Target for this series: a maximum zone-centre phonon frequency without LO shift of 304.11 cm⁻¹ for Al (hcp), within 0.50 cm⁻¹, by adjusting the biaxial strain in the (0001) plane. Calculations are done with PBE in CP2K. Only the settings -1, -0.5, 0, +0.5 and +1 % were available for the calculations.

Starting at 0 %, the calculation yielded 302.25 cm⁻¹. As the value is too low and the direction is not yet known, a second point was calculated at +1 %. The result was 306.27 cm⁻¹. The last two results, joined by a straight line, indicate roughly +0.46 %. At +0.5 %, the closest setting, the result was 303.77 cm⁻¹. The target is thus met within the tolerance, and the search concludes.